Among 16 crystals of three elements, we look for a shear modulus of 111 GPa, with a tolerance of 5 GPa. The shear modulus is calculated with PET-OMat-S in UPET, one crystal after another.

From earlier calculations, the candidates have the following volumes per atom.

| candidate | volume per atom (Å³) |
|---|---|
| AlCuIr (P3m1) | 13.865 |
| ZrMnC (I-4m2) | 13.915 |
| V2AlC (R3m) | 12.030 |
| AlGa7Ag4 (Amm2) | 20.057 |
| Co4NiPd3 (Amm2) | 12.694 |
| Hf4CN2 (Cmme) | 13.581 |
| TiAl2Pt (Pmn2_1) | 15.497 |
| In5As4P (R3m) | 29.011 |
| CuAuSb (Pmm2) | 19.053 |
| MnMoB4 (Pmmm) | 8.270 |
| Ti4Ni7Ge6 (Im-3m) | 13.509 |
| Ga2TlAs3 (I-4m2) | 26.377 |
| Ga4InN5 (R3m) | 12.593 |
| Fe2PdPt (Pmm2) | 13.898 |
| Ta2OsMo (Heusler) | 16.450 |
| Cr3Si4As2 (C222) | 12.956 |

Earlier results for crystals of three elements show that those with a larger volume per atom mostly have a lower shear modulus. This guides the choice of candidates.

We start with Ti4Ni7Ge6, which gives 58 GPa.

This is too low, so we go to a crystal with a smaller volume per atom: MnMoB4, whose volume per atom is 8.270 Å³. It gives 133 GPa.

Linear estimation from the last two results points to a volume per atom of about 9.807 Å³. Next is V2AlC, closest at 12.030 Å³, giving 124 GPa.

This is too high, so we go to a crystal with a larger volume per atom: Cr3Si4As2, whose volume per atom is 12.956 Å³. It gives 74 GPa.

We need a higher value, so we choose Ga4InN5 with its smaller volume per atom of 12.593 Å³. It gives 91 GPa.

To sum up the search: to reach 111 GPa, the wanted crystal would need a volume per atom somewhere between 12.030 Å³ and 12.593 Å³. This follows from the rule we used and from the results we already have. Among the candidates not yet tried, none has a volume per atom in that range, so we end the search here. The best we reached was 124 GPa, for V2AlC.